### Screening crystals of three elements for a target minimum direct gap

Target: a minimum direct gap of 4.73 eV, within 0.10 eV, among 10 crystals of three elements. Candidates are run one by one with r2SCAN in VASP 6.6.1. The table lists the volume per atom of every candidate, taken from earlier calculations.

```
candidate     structure  volume per atom (Å³)
HfNF       half-Heusler                  11.2
Zn4TeS3              Cm                  21.7
CdAs2O6           P-31m                  11.1
Mg4CdTe5            R3m                  34.0
BaTeO3           P2_1/m                  18.7
ZnBe2H6            C222                  10.0
TiIrAs     half-Heusler                  17.2
InTlS2             R-3m                  24.3
Ba2NF             P-3m1                  22.2
Ca2AuBi         Heusler                  27.3
```

Guide for crystals of three elements, from earlier results: a larger volume per atom mostly comes with a smaller minimum direct gap. Ca2AuBi is run first and yields 0.23 eV. To bring the value up, ZnBe2H6 follows, whose volume per atom of 10.0 Å³ is smaller. Result: 6.06 eV. Joining the last two results by a straight line points to a volume per atom of about 13.9 Å³. Among the rest, HfNF, at 11.2 Å³, is closest. Its result is 4.69 eV. With this result the search is complete: this crystal meets 4.73 eV.